Which of 11 crystals that contain zirconium has a formation energy of −1.083 eV/atom, within 0.070 eV/atom? We compute the formation energy one candidate at a time with r2SCAN+SOC in the unnamed code.

Earlier calculations give the volume per atom of each candidate:

| candidate | structure | volume per atom (Å³) |
|---|---|---|
| ZrTiSi2Ge2 | F222 | 16.186 |
| ZrV3N4 | I4/mmm | 9.601 |
| Zr4Ti4CdAg3 | I4mm | 19.378 |
| Zr2C | Fd-3m | 17.456 |
| Zr2CN | Pmmn | 12.577 |
| ZrV2 | cubic Laves | 16.404 |
| ZrTaAlC | P6_3mc | 15.621 |
| ZrTi3N4 | I4/mmm | 10.217 |
| ZrTi3N4 | Pmmm | 10.204 |
| ZrTaC2 | P-3m1 | 12.012 |
| ZrTi3N4 | Cmmm | 10.166 |

For crystals that contain zirconium, earlier results mostly pair a larger volume per atom with a higher formation energy, and this guides the search. For ZrTi3N4 (Pmmm), the first candidate, the result is −1.897 eV/atom. Too low. Next is ZrTaAlC, with the larger volume per atom of 15.621 Å³, giving −0.712 eV/atom. Above the target, hence ZrTaC2 next, whose volume per atom of 12.012 Å³ is smaller. Result: −0.904 eV/atom. Since the value is too high, we pick ZrTi3N4 (I4/mmm) with its smaller volume per atom (10.217 Å³) and obtain −1.888 eV/atom. The search ends without a match. The results so far and the search rule put the wanted volume per atom between 10.217 Å³ and 12.012 Å³, and no untried candidate falls in that range. The closest result was that of ZrTaC2, at −0.904 eV/atom.